# Target mean nearest-neighbour distance of V3Si (Pm-3n): determination of the pressure

Target: a mean nearest-neighbour distance of 2.4112 Å for V3Si (Pm-3n), within 0.0020 Å, set by pressure. Runs use r2SCAN in VASP 6.6.1. Runs can be performed at 0, 3, 6, 9 and 12 GPa and at no other setting.

The search begins at 12 GPa, giving 2.3683 Å. The value so far is too low. Since pressure usually brings the atoms closer together, the next setting is 9 GPa, which gives 2.3779 Å.

By a straight line through the last two results, the target lies at about -1.4 GPa. Run at the nearest setting, 0 GPa: 2.4102 Å. This meets the target within the tolerance, and no further runs are needed.